At which pressure does the mean nearest-neighbour distance of Ag4Bi (Ccce) come to 2.859 Å, within 0.001 Å? Calculations with PBE in VASP answer this. Runs are possible at 0, 0.5, 1 and 1.5 GPa only.

At 0 GPa, the first calculation gives 2.878 Å.

The current value is too high. It is known that pressure usually brings the atoms closer together. This points the search to 1 GPa, and the run there gives 2.865 Å.

The last two runs, joined by a straight line, point to about 1.46 GPa. The search takes 1.5 GPa, the nearest available, and obtains 2.859 Å.

The value falls within the tolerance of the target, which ends the search.